Selecting among crystals that contain silicon by mean nearest-neighbour distance

This section looks for one among 15 crystals that contain silicon with a mean nearest-neighbour distance of 1.8855 Å, within 0.0300 Å. Candidates are calculated one at a time with vdW-DF-cx in SIESTA 5.4.2.

For each candidate, the known mean atomic mass is listed below.

| candidate | structure | mean atomic mass (u) |
|---|---|---|
| Si7Sn | P-4m2 | 39.4 |
| SiGeSn2 | C2/m | 84.5 |
| CoPd2PtSi4 | Pm | 72.4 |
| SiGe | zinc blende | 50.4 |
| SiSn | wurtzite | 73.4 |
| CoPtSi2 | Pmc2_1 | 77.5 |
| Ca3SiSe | P3m1 | 45.5 |
| Pt3IrSi2Ge2 | Pm | 122.4 |
| SiSnC2 | P-4m2 | 42.7 |
| CoNi2PtSi4 | Pm | 60.5 |
| Zn4SiSnO8 | F-43m | 38.3 |
| Si3Ge | P-4m2 | 39.2 |
| Li4Si2PN3 | Amm2 | 15.7 |
| Hf2TaNbSi4 | Pmmm | 92.9 |
| ZrSi | zinc blende | 59.7 |

Among crystals that contain silicon, the mean atomic mass and the mean nearest-neighbour distance mostly rise together. So a higher mean atomic mass points to a larger mean nearest-neighbour distance. This guides the next choice.

The first candidate is CoPtSi2. Its mean nearest-neighbour distance comes out as 2.3074 Å. The value is too high. So the search moves to a lower mean atomic mass. The next candidate is Si3Ge (39.2 u), which gives 2.3915 Å. The value for Si3Ge does not follow the rule of thumb. It moved away from the target. Other factors besides the mean atomic mass matter. The search continues. Since the value is too high, we pick a candidate with a lower mean atomic mass. That is Li4Si2PN3, at 15.7 u, which yields 1.8528 Å. This is too low. So the next candidate should have a higher mean atomic mass. It is Zn4SiSnO8, with a mean atomic mass of 38.3 u. It gives 1.9001 Å. Zn4SiSnO8 meets the target of 1.8855 Å with 1.9001 Å. The search took four runs.